# Finding a crystal with a set mean nearest-neighbour distance among crystals of the WC type

Which of 16 crystals of the WC type had a mean nearest-neighbour distance of 2.27 Å, within 0.03 Å? We calculated one candidate after another with PBEsol in GPAW. Below is the mean atomic mass of each candidate, which was known before the search.

```
candidate,mean atomic mass (u)
MoP,63.46
TaAs,127.94
CuRu,82.31
HfV,114.72
SiC,20.05
TiCu,55.71
ScN,29.48
BN,12.41
HfMo,137.22
NbRu,96.99
TaP,105.96
AuPt,196.03
NbP,61.94
HfTi,113.18
VC,31.48
TaN,97.48
```

Among crystals of the WC type, earlier results had shown that the mean nearest-neighbour distance was mostly larger where the mean atomic mass was higher. We used this to pick candidates. We started with AuPt, which gave 2.79 Å. The value exceeded the target, so we moved to a lower mean atomic mass and took HfV (114.72 u), which gave 2.85 Å. The result for HfV moved away from the target, against the rule of thumb, so the mean atomic mass was not all that counted. The search went on. To bring the value down, we picked ScN, with a lower mean atomic mass of 29.48 u, and obtained 2.26 Å. It met the target of 2.27 Å, so no further crystals were examined.